## Selection among films with (110) faces by ionisation energy

Problem: from 13 films with (110) faces, find a crystal with an ionisation energy of 6.26 eV (tolerance 0.10 eV). The ionisation energy is computed with PBEsol in Quantum ESPRESSO for one candidate at a time. Values of band gap, known from earlier calculations, are as follows for each candidate.

| candidate | crystal structure | film | band gap (eV) |
|---|---|---|---|
| Sc3Al2N5(110) | I4/mmm | 8.7 Å | 0.84 |
| YAl2N3(110) | Cmc2_1 | 5.0 Å | 1.75 |
| ScPO4(110) | I4_1/amd | 7.0 Å | 4.19 |
| CaCl2(110) | fluorite | 9.4 Å | 4.57 |
| CsSrCl3(110) | Cmcm | 16.5 Å | 4.77 |
| GePbSe2(110) | – | 9 Å, Ge at the surface | 0.58 |
| CsKF2(110) | P4/mmm | 8.6 Å | 4.47 |
| Cs2Ga2Br3Cl3(110) | Fmm2 | 7.5 Å | 2.57 |
| Pb2TeSe(110) | Pmc2_1 | 15.9 Å | 0.26 |
| Sc4AlN5(110) | I4/m | 19.6 Å | 0.39 |
| CdO(110) | – | 9 Å, Cd at the surface | 0.49 |
| SnS(110) | Pnma | 9.4 Å | 0.67 |
| BeSe(110) | zinc blende | 5.4 Å | 1.68 |

Earlier results for films with (110) faces show that those with a larger band gap mostly have a higher ionisation energy. This guides the choice of candidates.

First, CdO(110) is calculated, with an ionisation energy of 5.74 eV. A candidate with a larger band gap should bring the value up. The next one is Sc3Al2N5(110), whose band gap is 0.84 eV, and it gives 3.65 eV. The result for Sc3Al2N5(110) moved away from the target, contrary to the rule of thumb. The band gap is therefore not all that determines the result. The search continues. Since the value falls short of the target, we turn to a crystal with a larger band gap, CsKF2(110) (4.47 eV). Its result is 5.28 eV. Since the value falls short of the target, we turn to a crystal with a larger band gap, CsSrCl3(110) (4.77 eV). Its result is 6.69 eV. Linear estimate from the last two results: the target should lie at a band gap near 4.68 eV. The closest remaining candidate is CaCl2(110), with 4.57 eV. Its result is 6.31 eV. This matches the target of 6.26 eV within the tolerance. The crystal sought has been found.